**Which of the crystals that contain nitrogen reaches the wanted minimum direct gap**

This section follows a search through 13 crystals that contain nitrogen for a minimum direct gap of 2.0 eV, with a tolerance of 0.1 eV, where each candidate was calculated in turn with LDA in CP2K 2026.2. Earlier calculations give the formation energy of every candidate, and these values are collected in the following table.

| candidate | formation energy (eV/atom) |
|---|---|
| Y2GaAsN4 (Pm) | -0.9776 |
| Al2GaN3 (P3m1) | -1.4397 |
| Bi4BrNO4 (C2/m) | -0.7909 |
| BiSbN2F2 (C2/c) | -0.7873 |
| Al3P2N (I-4m2) | -0.7787 |
| Sc3AlInN5 (R3m) | -1.7034 |
| Zn2SiGeN4 (Pc) | -0.8629 |
| ScAl2In2N5 (C2/m) | -0.9970 |
| B4PN3 (P-6m2) | -0.4680 |
| GaB5P2N4 (Amm2) | -0.4182 |
| SiGeN2F2 (Cmmm) | -1.4085 |
| AlB5P2N4 (Cm) | -0.7089 |
| ScAlBN3 (P3m1) | -1.3100 |

The choice of candidates was guided by a trend seen earlier for crystals that contain nitrogen: where the formation energy is higher, the minimum direct gap is mostly smaller.

1. The first calculation, for AlB5P2N4, gives a minimum direct gap of 0.6 eV.
2. To raise the value, the search moves to a lower formation energy and takes ScAlBN3 (-1.3100 eV/atom), which gives 2.6 eV.
3. Drawing a straight line through the last two points gives a formation energy of roughly -1.1297 eV/atom for the target, and the nearest remaining candidate, ScAl2In2N5 (-0.9970 eV/atom), yields 2.0 eV.

That matches 2.0 eV within the tolerance, so this crystal is the one being looked for.